We looked for the strain along [0001] under uniaxial stress at which Zr3CN (R-3) has a density of 6.676 g/cm³, to within 0.006 g/cm³, using r2SCAN in VASP 6.6.1. The possible settings were -1.6, -0.8, 0, +0.8 and +1.6 %, and runs were restricted to these.

The first run, at 0 %, gave 6.645 g/cm³. Because stretching a crystal usually lowers its density and the last result was too low, the next setting followed directly: -0.8 %. Its run gave 6.673 g/cm³. This was close enough to 6.676 g/cm³, which ended the search after two runs.